## Searching crystals that contain lead for a given formation energy

We seek, among 10 crystals that contain lead, one with a formation energy of 0.251 eV/atom (tolerance 0.040 eV/atom). Candidates are calculated one by one with PET-OMAD-S in UPET. We begin with the mean nearest-neighbour distance of each candidate, known from earlier calculations.

```
candidate   structure  mean nearest-neighbour distance (Å)
CdAu3Pb          P3m1                               2.8076
Mg2SnPbS4        Cmmm                               2.7615
GePb4C5           R3m                               2.0357
SrCa3Pb12       Im-3m                               3.4240
Li4GaAu2Pb        R3m                               2.6538
Pb8TeSe7         C2/m                               3.0544
SiGeSnPb           Pm                               2.5627
PdPb2          I4/mcm                               2.9409
Mg2PbPBr3      P4/mmm                               2.8282
MgPbAs2          P3m1                               2.6263
```

Earlier results for crystals that contain lead show that those with a larger mean nearest-neighbour distance mostly have a lower formation energy. This guides the choice.

1. First, Mg2PbPBr3: -0.899 eV/atom.
2. Too low. We therefore take GePb4C5, whose mean nearest-neighbour distance is smaller (2.0357 Å), and obtain 1.109 eV/atom.
3. Above target, so the next candidate has a larger mean nearest-neighbour distance. This is MgPbAs2, at 2.6263 Å, giving -0.061 eV/atom.
4. A straight line through the last two results puts the target at a mean nearest-neighbour distance of about 2.4688 Å. Of those left, SiGeSnPb is nearest (2.5627 Å) and gives 0.237 eV/atom.

That is close enough to the target, so this crystal is the answer.